Which of the films with (010) faces had the wanted electron affinity

Among 9 films with (010) faces, one was sought with an electron affinity of 3.54 eV, within 0.04 eV. The PBEsol+D3 calculations, run in GPAW, took one candidate at a time. The atomic positions and cells came from an earlier relaxation with PBE.

Previous calculations supplied the starting point, namely the band gap of each candidate, listed here.

```
candidate         crystal structure    film  band gap (eV)
Ga2Te3(010)                      Cc   6.4 Å           0.54
Sb4Te3Se3(010)                 C2/m   6.2 Å           0.20
SnSiO4(010)                    Cmmm   6.5 Å           1.55
GaIn2AsP2(010)                 Imm2   8.3 Å           0.92
CaMgC4(010)                      Cm   5.5 Å           2.41
GaIn4As5(010)                  Imm2  10.8 Å           0.60
LiBC5(010)                     Amm2   7.6 Å           0.60
Zn3CdHg2Se6(010)                 Cm   6.3 Å           1.28
AlGa3As2P2(010)                  Cm   4.0 Å           1.86
```

The choice of candidates drew on a pattern seen earlier in films with (010) faces: where the band gap was larger, the electron affinity was mostly smaller.

The first candidate was Sb4Te3Se3(010), with an electron affinity of 4.46 eV. With the result too high, the next pick was Zn3CdHg2Se6(010), whose band gap was larger at 1.28 eV. It gave 4.42 eV. Too high, and the search moved to a larger band gap, choosing CaMgC4(010) (2.41 eV), which gave 3.51 eV. With that result, the search had found its crystal after three runs.